## Search for the shear strain between [0001] and [11-20] at which Si3N4 (P31c) reaches a target minimum direct gap

It is to be determined at which shear strain between [0001] and [11-20] the minimum direct gap of Si3N4 (P31c) reaches 4.434 eV, within 0.007 eV. This is answered by calculations with LDA in SIESTA. Relaxed structures from HSE06 served as input for the calculations reported here. Calculations can be performed only at 0, +1.8, +3.6 and +5.4 %.

The search is started at 0 %, where 4.576 eV is found.

Because the first run was placed at the end of the available range and its value was too high, the search is restricted to the settings on one side. The next run uses +3.6 %, and 4.495 eV is obtained.

The last two runs are joined by a straight line, which meets the target at roughly +6.3 %. A run at +5.4 %, the nearest available setting, yields 4.431 eV.

With this result inside the tolerance, the search is complete after three runs.